The target was a volume per atom of 14.06 Å³, within 0.01 Å³, for Ni2Ir2SiGe3 (Pm), to be reached by choosing the biaxial strain in the (010) plane. The calculations were done with LDA in SIESTA 5.4.2. Only -1.5, 0, +1.5 and +3 % were available as settings for the runs.

The search began at 0 %, which gave 13.93 Å³. The last value was too low. The next setting, +1.5 %, was taken from the side indicated by the fact that stretching a crystal usually gives it more volume, and the run gave 14.03 Å³.

The last step went the right way but not far enough, so the next run was at +3 %, further on. It gave 14.06 Å³. Since this lay within the tolerance, the search was complete.